Searching crystals that contain chromium for a chosen longitudinal speed of sound

The question is which of 9 crystals that contain chromium has a longitudinal speed of sound of 6.06 km/s, within 0.20 km/s. The longitudinal speed of sound is calculated for one candidate at a time with PET-OMat-S in UPET 0.3.1.

For each candidate, the mean atomic mass is known in advance:

```
candidate  structure  mean atomic mass (u)
Nb2CrMoN2     P2_1/m                    60
CrW7            C2/m                   167
Cr2WMoN2        P4mm                    69
CrPtTe2        P-3m1                   126
Cr2Mo2CN3       P3m1                    44
CrAl8Mo         C2/m                    36
Cr3Re         P4/mmm                    86
TaCrAlC       P6_3mc                    68
ZnCr2Te4      spinel                    97
```

The choice of candidate follows a rule for crystals that contain chromium. In earlier results, a higher mean atomic mass mostly came with a lower longitudinal speed of sound.

First, Cr2Mo2CN3 is calculated. It gives 8.65 km/s. This is above the target. The next candidate should have a higher mean atomic mass. The choice is ZnCr2Te4 (97 u), which gives 3.65 km/s. The linear estimate from the last two results is a mean atomic mass of roughly 71 u. Cr2WMoN2, with 69 u, is the closest of those left, and its result is 6.77 km/s. The value is too high. The search moves to a higher mean atomic mass. For Cr3Re, with 86 u, the result is 6.07 km/s. This is the crystal sought. The search stops after four runs.